The aim was to find which of 9 crystals of space group R3m had a band gap of 0.713 eV, within 0.040 eV. The band gap was calculated for one candidate at a time with LDA in CP2K 2026.2. The table below lists the formation energy of the candidates, taken from earlier calculations.

```
candidate    formation energy (eV/atom)
CdHgS2                          −0.4709
ScBiTeSe2                       −0.8737
CuBiSe2                         −0.0403
YSc2In2N5                       −1.3658
ZrSiC2                           0.0549
AlBPN                           −0.9674
Al2Ga2Sb3As                     −0.2143
Ga3In2As4N                      −0.2021
Si2Ge3Sn2C                       0.5161
```

Among crystals of space group R3m, a higher formation energy mostly went with a smaller band gap in earlier results, and the search made use of this. The first candidate was Ga3In2As4N, with a band gap of 0.000 eV. The result was below the target, and the next candidate was chosen with a lower formation energy. This was AlBPN (−0.9674 eV/atom), which gave 0.693 eV. This crystal met the target of 0.713 eV and was therefore the one sought.